Which of 8 crystals that contain oxygen has an effective electron mass of 0.586 mₑ, within 0.010 mₑ? The effective electron mass is calculated with PBEsol in FLEUR MaX-R8.1, one candidate at a time. The geometries used here had been relaxed with r2SCAN.

The table lists the minimum direct gap of the candidates, as obtained in earlier calculations.

| candidate | minimum direct gap (eV) |
|---|---|
| Mg5Zn2O7 (C2/m) | 3.633 |
| Zn2AlInO5 (P6_3/mmc) | 1.600 |
| ScAlO3 (cubic perovskite) | 2.270 |
| BaSiO3 (cubic perovskite) | 1.585 |
| BeO (P4_2/mnm) | 7.104 |
| LiScO2 (P6_3/mmc) | 3.748 |
| Ba2ZrTiO6 (Fm-3m) | 2.339 |
| HfGeO4 (P-4m2) | 1.244 |

Among crystals that contain oxygen, those with a larger minimum direct gap have mostly had a larger effective electron mass in earlier results, and the search uses this as a guide.

1. The search starts with Mg5Zn2O7, which gives 0.310 mₑ.
2. The result is too low. The next candidate, BeO, has a larger minimum direct gap (7.104 eV) and gives 0.576 mₑ.

The search ends here, since this crystal meets the target within the tolerance.